Finding the biaxial strain in its plane that gives TiSnS4 (single layer) a target mean nearest-neighbour distance

For TiSnS4 (single layer), the mean nearest-neighbour distance should come to 2.468 Å, within 0.002 Å. Calculations with PBEsol in GPAW determine the biaxial strain in its plane needed. Calculations are available only at the following settings: 0, +1.2, +2.4 and +4.8 %.

The first run, at 0 %, gives 2.459 Å. So far the result is too low. It is known that stretching a crystal usually moves its atoms apart. The search therefore continues with +1.2 % and obtains 2.468 Å. That falls within the tolerance, which ends the search. It took two runs in total.